Finding the strain along [001] under uniaxial stress that gives YZn (CsCl type) the uniaxial stress we want

Which strain along [001] under uniaxial stress gives YZn (CsCl type) a uniaxial stress of -1.935 GPa, to within 0.200 GPa? We find out by calculating with r2SCAN in the unnamed code. The runs are limited to -3, -1.5, +1.5 and +3 %, and nothing in between.

Our first try is at +1.5 %, and it comes out at 0.888 GPa. Right now we are too high. Here the physics helps: more stretching needs more tensile stress. That points us to -1.5 %, which gives -0.924 GPa. If we draw a straight line through the last two points, it reaches the target near -3.2 %. We run the closest available setting, -3 %, and get -1.909 GPa. With -1.909 GPa at -3 %, we meet the target of -1.935 GPa and stop.